Selecting from crystals with the zinc-blende structure by band gap

The search covers 8 crystals with the zinc-blende structure. For each candidate, the unnamed code calculates the band gap with r2SCAN+D3(BJ)-ATM. The target is 1.957 eV, with a tolerance of 0.080 eV.

Each candidate's mean atomic mass is available before the search starts. The values are as follows.

| candidate | mean atomic mass (u) |
|---|---|
| ZnSe | 72.18 |
| HgTe | 164.09 |
| GaP | 50.35 |
| GaSb | 95.74 |
| BP | 20.89 |
| InP | 72.90 |
| HgSe | 139.78 |
| AlP | 28.98 |

Earlier results cover crystals with the zinc-blende structure. They show that a higher mean atomic mass mostly comes with a smaller band gap. The workflow uses this to pick candidates.

The first calculation is for HgTe. The band gap is 0.000 eV. This result is too low. The next candidate therefore has a lower mean atomic mass. It is GaP, with a mean atomic mass of 50.35 u. Its result is 1.830 eV. Fitting a straight line to the last two results gives a mean atomic mass of about 42.46 u. Of the candidates left, AlP is closest, with 28.98 u. It yields 1.909 eV. The calculation for AlP yields 1.909 eV, which satisfies the target. No further candidates are needed. The search used three runs.